For ZrN (rock salt), we searched for the pressure at which the Fermi velocity equals 10.534 ×10⁵ m/s to within 0.010 ×10⁵ m/s, using PBEsol as implemented in Quantum ESPRESSO 7.5. Only the settings 0, 2.5, 5 and 7.5 GPa are accessible in these calculations.

At 0 GPa, the first calculation yields 10.304 ×10⁵ m/s. Because the first run was made at an extreme setting and its value came out too low, the search can move in one direction only. With 5 GPa, the result is 10.462 ×10⁵ m/s. The linear estimate based on the last two runs is about 7.3 GPa. At 7.5 GPa, the nearest setting available, the result is 10.537 ×10⁵ m/s. That result lies within the tolerance, so the search stops after three runs.